The question is which biaxial strain in the (0001) plane brings the density of NaBiS2 (R-3m) to 5.20 g/cm³, within 0.01 g/cm³. Calculations with PBEsol in VASP 6.6.1 answer it. Runs are possible only at 0, +0.75, +1.5 and +2.25 %.

Starting at 0 % yields 5.24 g/cm³. So far the result is too high. Since stretching a crystal usually lowers its density, the next setting is +0.75 %. It gave 5.20 g/cm³. This meets the target of 5.20 g/cm³ within the tolerance. The search stops after two runs.